At which pressure does LaRh3 (R-3m) have a change in volume per atom of −1.66 %? Tolerance 0.20 %. Runs use PBEsol in VASP 6.6.1. Settings are limited to 3, 6, 9 and 12 GPa. Other values cannot be run.

First calculation at 6 GPa gives −3.26 %. Value too low so far. Direction unknown, so tried 9 GPa. Got −4.69 %.

By a straight line through the last two points, the target lies at about 2.6 GPa. The run at 3 GPa, the closest setting available, gives −1.71 %. That is within the tolerance. We stop here.